# The mean nearest-neighbour distance of YCI (single layer) as a function of the strain along the line at right angles to a shortest lattice vector under uniaxial stress

To determine the strain along the line at right angles to a shortest lattice vector under uniaxial stress at which YCI (single layer) attains a mean nearest-neighbour distance of 2.2587 Å, within 0.0006 Å, a series of PET-MAD-S 1.6 calculations was carried out in UPET. Calculations are available only at 0, +1.5, +3 and +4.5 %, so the search is confined to these settings.

A first run at 0 % produces 2.2465 Å. It is known that stretching a crystal usually moves its atoms apart. As the result so far was too low, the search continued with +3 %, yielding 2.2539 Å.

A straight line through the last two results reaches the target at about +4.9 %. The nearest available setting is +4.5 %, which gives 2.2586 Å. That result falls within the tolerance, which brought the search to an end.